Using r2SCAN in the unnamed plane-wave code, we looked for the share of Al replaced by Ga at which the longitudinal speed of sound of Al3InO6 (R3) equals 8.4 km/s to within 0.1 km/s. Runs are only possible at the following settings: 0, 33.3, 66.7 and 100 %.

The first run, at 33.3 %, gives 8.0 km/s. Because the result is too low and the trend is not yet known, a second calculation follows at 0 %, with 8.7 km/s. Between the neighbouring settings 0 % and 33.3 % the result passes the target of 8.4 km/s, yet neither of them lands within the tolerance. The closest we can get is 0 %, which gives 8.7 km/s. A linear estimate between the two places the target at about 14 %.